### Adjusting the biaxial strain in the (001) plane to set the density of PdWSi (Pnma)

We seek the biaxial strain in the (001) plane at which PdWSi (Pnma) has a density of 11.69 g/cm³, to within 0.02 g/cm³, and determine it with PBE calculations in VASP. Calculations are available only at the following settings: -1, 0, +1 and +2 %.

At −1 %, the starting point, the result is 12.05 g/cm³.
It helps here to recall that stretching a crystal usually lowers its density. The value obtained so far is too high, so the next run uses +1 %, on the side this indicates, and yields 11.82 g/cm³.
By a linear estimate from the two latest runs the target lies at about +2.1 %, so the next run is made at +2 %, the nearest setting available. It gives 11.70 g/cm³.
This is close enough to the target, and no further run is needed.